Calculations with PBE in CP2K 2026.2 are carried out at several values of the biaxial strain in the (001) plane until the mean nearest-neighbour distance of TaNbRu2 (P4/mmm) lies within 0.001 Å of 2.714 Å. Calculations are available at the following settings only: -3.6, -2.4, -1.2 and 0 %.

Starting at 0 %, one obtains 2.724 Å. Given that stretching a crystal usually moves its atoms apart, a value that is too high points towards -1.2 %. The run at that setting gives 2.718 Å. Drawing a straight line through the two latest results gives roughly -2.0 %. The run is made at -2.4 %, the nearest available, and returns 2.714 Å. This falls within the tolerance of the target, so the search ends.